Which strain along [010] under uniaxial stress gives AlGaInP3 (Cm) a transverse strain of -0.30 %, within 0.03 %? Runs with GFN1-xTB in tblite 0.8.0 settle it. No setting other than -1, -0.5, +0.5 and +1 % can be run.

The run at +0.5 % comes first and returns -0.15 %. The current result is too high. Because a crystal that is stretched in one direction usually shrinks across it, the step goes to +1 %. It gives -0.29 %. That meets the target -0.30 % within the tolerance. Search complete after two runs.